We look for a crystal with a substitution energy of 0.493 eV, allowing 0.060 eV. There are 9 candidates, all germanium-doped crystals. The calculations use PBE in the unnamed code, one candidate at a time.

Each candidate has a known distance to the site's neighbours from earlier calculations. See the table.

```json
[
  {"candidate": "MnPTe3", "crystal structure": "–", "defect": "Ge-doped, sheet, cell of 30 atoms", "mean distance to neighbours (Å)": 2.5377},
  {"candidate": "BaCaSb4", "crystal structure": "Pm", "defect": "Ge-doped, cell of 24 atoms", "mean distance to neighbours (Å)": 2.8249},
  {"candidate": "Ga6SbAs3PN", "crystal structure": "Cm", "defect": "Ge-doped, cell of 48 atoms", "mean distance to neighbours (Å)": 2.4162},
  {"candidate": "La3Ga2In3Tl", "crystal structure": "P3", "defect": "Ge-doped, cell of 27 atoms", "mean distance to neighbours (Å)": 3.1801},
  {"candidate": "TiTaSi4", "crystal structure": "C2/m", "defect": "Ge-doped, cell of 36 atoms", "mean distance to neighbours (Å)": 2.6437},
  {"candidate": "Nb3Al8", "crystal structure": "C2/m", "defect": "Ge-doped, cell of 33 atoms", "mean distance to neighbours (Å)": 2.8453},
  {"candidate": "AlGaW2B2", "crystal structure": "Amm2", "defect": "Ge-doped, cell of 30 atoms", "mean distance to neighbours (Å)": 2.3782},
  {"candidate": "SrSi2", "crystal structure": "P4_132", "defect": "Ge-doped, cell of 24 atoms", "mean distance to neighbours (Å)": 2.4778},
  {"candidate": "Be2Al3GaO8", "crystal structure": "Pm", "defect": "Ge-doped, cell of 42 atoms", "mean distance to neighbours (Å)": 1.8928}
]
```

Earlier results for germanium-doped crystals help here. In these, the substitution energy is mostly lower when the distance to the site's neighbours is larger. Start with Ge-doped BaCaSb4. The result is 0.188 eV. Too low. Next is Ge-doped TiTaSi4, whose distance to the site's neighbours is smaller (2.6437 Å). The result is 0.469 eV. So this is the crystal we wanted. It meets 0.493 eV.